The search covers 9 crystals of four elements, looking for a band gap of 3.991 eV give or take 0.200 eV. Each candidate is calculated in turn, with HSE06@PBE in GPAW 26.7.0. Geometries come from an earlier relaxation with PBE. The table lists the mean atomic mass of each candidate, which is already known.

```
candidate  structure  mean atomic mass (u)
Sr4NbBiO8       C2/m                    56
LaLuAl2O6        R32                    46
RbAgAu6S4         Cm                   125
Sr2ZrSnO6       Pmna                    48
Sr2SnPbO6       C2/m                    60
Zn5CdSeS5       P3m1                    57
AlGa4InP6       P3m1                    51
RbLiNb2O6         R3                    37
Sr2ZrHfO6     P4/mbm                    54
```

Earlier results suggest a rule for crystals of four elements. Those with a higher mean atomic mass mostly show a smaller band gap, and the next candidate is picked accordingly.

First candidate: RbLiNb2O6. It gives 5.953 eV.

That is too high, so next comes a crystal with a higher mean atomic mass: Sr2SnPbO6, at 60 u. It gives 1.839 eV.

On a linear estimate the target needs a mean atomic mass of about 48 u. Among the remaining candidates, Sr2ZrSnO6 is closest at 48 u. Its result is 4.112 eV.

This is the crystal that was looked for, so the search ends here.